Goal: find the pressure at which TaMoS4 (P-6m2) has a mean nearest-neighbour distance of 2.429 Å (±0.001 Å). All runs used PBE+D3(BJ) in VASP. Runs are only available at 0, 1.5, 3 and 6 GPa.

At 1.5 GPa the result is 2.427 Å. So far the result is too low. Because pressure usually brings the atoms closer together, the setting moves to 0 GPa, which gives 2.433 Å. The target of 2.429 Å lies between the results for 0 GPa and 1.5 GPa, which are adjacent settings, yet neither is within the tolerance. 1.5 GPa comes closest at 2.427 Å. Linear interpolation puts the crossing near 1.0 GPa.